The effective hole mass across crystals of four elements and the search for a target value

Using PBEsol in GPAW 26.7.0, we calculate the effective hole mass of 13 crystals of four elements one by one until one reaches 0.82 mₑ within 0.03 mₑ. The crystal structures stem from an earlier r2SCAN relaxation. The following table collects the band gap of the candidates, taken from earlier calculations.

```json
[
  {"candidate": "Zr2SnPb3O9", "structure": "Amm2", "band gap (eV)": 2.67},
  {"candidate": "CaMgSi2P4", "structure": "I-4", "band gap (eV)": 1.21},
  {"candidate": "GaCuSeS", "structure": "P-4", "band gap (eV)": 0.44},
  {"candidate": "GaBSbAs", "structure": "R3m", "band gap (eV)": 0.69},
  {"candidate": "ZnBeHgTe3", "structure": "Cm", "band gap (eV)": 0.85},
  {"candidate": "AlGa2In2P5", "structure": "C2", "band gap (eV)": 1.29},
  {"candidate": "MgCdSn2P4", "structure": "I-4", "band gap (eV)": 0.81},
  {"candidate": "NaAgGeS3", "structure": "P2_1", "band gap (eV)": 1.36},
  {"candidate": "Al2GaAsP2", "structure": "Imm2", "band gap (eV)": 1.39},
  {"candidate": "Al3SbAsP", "structure": "Imm2", "band gap (eV)": 1.04},
  {"candidate": "Al2GaInSb4", "structure": "P1", "band gap (eV)": 0.34},
  {"candidate": "Be2GeSnAs4", "structure": "I-4", "band gap (eV)": 0.64},
  {"candidate": "SrZrAl2O6", "structure": "P4/mmm", "band gap (eV)": 1.71}
]
```

The choice follows a trend in earlier results for crystals of four elements: a larger band gap usually comes with a larger effective hole mass.

We begin with GaCuSeS, which gives 0.22 mₑ.

Too low. The next candidate, Al2GaAsP2, has a larger band gap (1.39 eV) and yields 0.26 mₑ.

The result falls short of the target. We therefore pick Zr2SnPb3O9, whose band gap is larger at 2.67 eV, and obtain 0.80 mₑ.

That meets the target of 0.82 mₑ: Zr2SnPb3O9 gives 0.80 mₑ, after three runs in total.